Question: which of 8 crystals that contain phosphorus has a Debye temperature of 474.9 K, within 7.0 K? We calculate the Debye temperature with PET-OMAD-S in UPET, one candidate at a time.

Here is the volume per atom of each candidate, known from earlier calculations:

```
candidate          volume per atom (Å³)
AlP (NiAs type)                  15.889
Nb6AsP5 (Imm2)                   15.843
Ga3SbP2 (P3m1)                   22.667
In3AsP2 (Cmc2_1)                 26.314
Zn2Si2As3P (C2)                  20.667
AlGa3P4 (P-43m)                  20.201
Ga6Sb2AsP3 (C2)                  23.084
Ga4SbAs2P (I-42m)                23.267
```

Among crystals that contain phosphorus, a larger volume per atom has mostly gone with a lower Debye temperature in earlier results, so the search uses that. Starting with Ga6Sb2AsP3, we get a Debye temperature of 316.9 K. The value falls short. A smaller volume per atom should help, so AlP, at 15.889 Å³. It gives 478.8 K. This crystal meets the condition, and the search ends here.